We look for the biaxial strain in the (0001) plane that gives Hf4AlN3 (P6_3/mmc) a volume per atom of 13.326 Å³, within 0.020 Å³. Each run is a PET-OMAD-S calculation in UPET. Runs were possible at a fixed set of settings only. These were -1, -0.5, 0, +0.5 and +1 %.

The search begins at 0 %, with a result of 13.410 Å³. The current value is too high. Here the physics helps, since stretching a crystal usually gives it more volume. The next setting is therefore -1 %. It gives 13.255 Å³. Fitting a straight line to the last two runs gives about -0.54 %. So the next run is at -0.5 %. It gives 13.333 Å³. The value is within the tolerance. No further runs are needed.